Task: find the biaxial strain in the (0001) plane at which the mean nearest-neighbour distance of Ta2Co9Mo (R3m) reaches 2.4382 Å, within 0.0020 Å. Calculations use LDA in SIESTA 5.4.2. Runs are possible at -1.6, -0.8, 0, +0.8 and +1.6 % only.

First run, at -1.6 %: 2.4107 Å. The value so far is too low. Since stretching a crystal usually moves its atoms apart, the next setting is 0 %. It gives 2.4313 Å. A straight line through the last two runs reaches the target at about +0.54 %. The nearest available setting is +0.8 %. It gives 2.4393 Å. This is within the tolerance. The search ends after three runs.